The task is to find, among 10 crystals that contain tantalum, a crystal with a density of 4.0 g/cm³ within 0.3 g/cm³. We use PBEsol in SIESTA and treat the candidates one by one. Each candidate comes with a known mean atomic mass, listed here.

```
candidate          mean atomic mass (u)
Ta2Ru (I4/mmm)                   154.32
LuTaN2 (P6_3/mmc)                 95.98
TaVS5 (Amm2)                      56.03
HfTa2NbSi4 (Pmm2)                 93.20
TiTaSi2 (Cmmm)                    71.25
TaNb3Bi4 (C2)                    161.95
TiTa2VC4 (P4/mmm)                 63.59
Ba2TaBiO6 (Pmm2)                  76.06
TaW2MoC4 (Pmm2)                   86.58
TiTaW2Si4 (Pmm2)                  88.60
```

The choice of candidates draws on earlier results for crystals that contain tantalum: within this group, a higher density mostly accompanies a higher mean atomic mass.

1. We begin with Ba2TaBiO6, which gives 7.2 g/cm³.
2. Since the result exceeds the target, the next candidate has a lower mean atomic mass. We take TaVS5 (56.03 u) and find 4.0 g/cm³.

The crystal therefore satisfies the condition, and the search stops here.